**Data on InP (zinc blende): band gap versus pressure**

The search described below seeks the pressure at which InP (zinc blende) has a band gap of 2.014 eV, within 0.010 eV, with every run done with B3LYP in VASP 6.6.1. Each structure entered these calculations after a prior relaxation with PBEsol. Runs are available at 0, 1, 2 and 3 GPa and at no other settings, which means the setting in question can only be one of these.

Starting at 2 GPa, the calculation gives 1.932 eV.

As the result is too low and the direction of change is not yet known, the next run is placed at 1 GPa, which yields 1.844 eV.

A linear estimate from the last two results places the target near 2.9 GPa. The closest setting available is 3 GPa, where the value is 2.013 eV.

That is close enough to 2.014 eV to fall within the tolerance, and no further runs were needed.